Task: search 11 crystals with the cubic perovskite structure that contain oxygen for a mean nearest-neighbour distance of 2.0027 Å within 0.0100 Å, running optB86b-vdW in VASP for one candidate at a time. The table below lists the mean atomic mass of each candidate, known in advance.

| candidate | mean atomic mass (u) |
|---|---|
| CaTiO3 | 27.19 |
| BaSnO3 | 60.81 |
| SrZrO3 | 45.37 |
| AlInO3 | 37.96 |
| SrSnO3 | 50.87 |
| AgWO3 | 67.94 |
| BaTiO3 | 46.64 |
| YAlO3 | 32.78 |
| LaAlO3 | 42.78 |
| SrGeO3 | 41.65 |
| NaWO3 | 50.97 |

Earlier results for crystals with the cubic perovskite structure that contain oxygen show that a higher mean atomic mass mostly goes with a larger mean nearest-neighbour distance. This guides the choice. First, NaWO3. Its mean nearest-neighbour distance comes out as 2.1116 Å. This is too high, so a crystal with a lower mean atomic mass comes next: AlInO3, with a mean atomic mass of 37.96 u. It gives 2.0006 Å. This is the crystal sought, found after two runs.